The question was which of 13 films that contain phosphorus had an ionisation energy of 5.5 eV, within 0.1 eV. We calculated the ionisation energy one candidate at a time, with PBE in CP2K.

Here is the band gap for each candidate, as known from earlier calculations.

| candidate | crystal structure | film | band gap (eV) |
|---|---|---|---|
| Al2InP3(100) | Imm2 | 8.0 Å | 1.55 |
| Al3PN2(110) | Cmc2_1 | 10.1 Å | 2.30 |
| Al4AsP3(11-20) | R3m | 7.9 Å | 1.37 |
| Li4PCl(11-20) | R-3m | 6.3 Å | 1.22 |
| In5As4P(11-20) | R3m | 8.7 Å | 0.86 |
| ZnP2(001) | P2_1/c | 11.2 Å | 0.35 |
| In2SbP(110) | – | 9 Å, P at the surface | 0.47 |
| Al3AsP2(010) | Imm2 | 11.8 Å | 1.09 |
| In4As2PN(010) | Cm | 10.3 Å | 0.49 |
| GaAlP2(100) | P-4m2 | 17.5 Å | 1.14 |
| Al3Sb2P(100) | I-4m2 | 4.2 Å | 1.19 |
| InP(10-10) | wurtzite | 3.6 Å | 1.72 |
| Ga5As2P3(11-20) | R3m | 5.9 Å | 0.46 |

Earlier results for films that contain phosphorus showed that those with a larger band gap mostly had a higher ionisation energy. We used that to guide the choice.

We picked In2SbP(110) to start with, and it came out at 4.8 eV. With the result below the target, we chose Li4PCl(11-20), which had a larger band gap at 1.22 eV, and got 4.0 eV. Against the rule, Li4PCl(11-20) ended up further from the target, a reminder that band gap was not everything. We carried on. Since the result was below the target, we moved to a larger band gap and took Al3PN2(110) (2.30 eV), which gave 5.8 eV. That was too high, so the next crystal had a smaller band gap. It was InP(10-10), with 1.72 eV, and it gave 5.5 eV. So this was the crystal we had been looking for.